For InAlSb2 (P-4m2), the biaxial strain in the (110) plane was sought at which the minimum direct gap equals 0.30 eV to within 0.01 eV, using GPAW 26.7.0 with PBEsol. Only the settings -1, 0, +1 and +2 % can be used for the runs.

At 0 %, the first calculation yielded 0.55 eV.
As the result lies above the target and the trend is not yet known, a second point was calculated at −1 %, with the result 0.58 eV.
The last step went the wrong way, so the next run was placed on the other side, at +1 %. It gave 0.42 eV.
From a straight line through the last two points, the target is expected at approximately +2.5 %, so the nearest available setting, +2 %, was used next, giving 0.30 eV.
With 0.30 eV at +2 %, the target is met, and the search ends after four runs.